We look for an elastic constant C11 of 270.6 GPa, within 9.0 GPa, among 10 crystals with the Heusler structure. One crystal is calculated at a time. The method is PBE, and the program is the unnamed code.

Earlier calculations give the formation energy for every candidate. They are listed here.

| candidate | formation energy (eV/atom) |
|---|---|
| Ni2PdSn | -0.2129 |
| NbNiMo2 | 0.2121 |
| TiAlNi2 | -0.6280 |
| Li2TiAl | 0.0627 |
| MnCo2Si | -0.4443 |
| ZnCd2Ag | 0.0370 |
| Zn2RhRu | -0.0697 |
| FeCo2Si | -0.3512 |
| TiMnCo2 | -0.2930 |
| TiAlRu2 | -0.7430 |

For crystals with the Heusler structure, earlier data link formation energy and elastic constant C11 in opposite directions. A higher formation energy mostly comes with a lower elastic constant C11. The search follows this link. The search starts with Zn2RhRu. The result is 208.5 GPa. This is too low. So a crystal with a lower formation energy is next: TiMnCo2, with -0.2930 eV/atom. It gives 241.8 GPa. The last two results, joined by a straight line, suggest a formation energy of about -0.4861 eV/atom. MnCo2Si is nearest among those left, at -0.4443 eV/atom. It gives 317.0 GPa. A linear estimate from the last two results points to a formation energy near -0.3509 eV/atom. The closest remaining candidate is FeCo2Si (-0.3512 eV/atom). Its result is 268.3 GPa. The search is complete after four runs. This crystal meets the target.